### Finding the biaxial strain in the (001) plane that gives Rh (fcc) a chosen density

Goal: a density of 12.258 g/cm³ for Rh (fcc), within 0.020 g/cm³, by choosing the biaxial strain in the (001) plane. Method: MEAM, run in LAMMPS. Only the settings -1.5, -0.75, 0, +0.75 and +1.5 % are open to us.

The search starts at 0 %, which gives 12.457 g/cm³. At this point the value is too high. A known fact helps here: stretching a crystal usually lowers its density. It points the search toward +1.5 %. The value for +1.5 % is 12.259 g/cm³. The target was 12.258 g/cm³. This result lies within the tolerance, so we stop after two runs.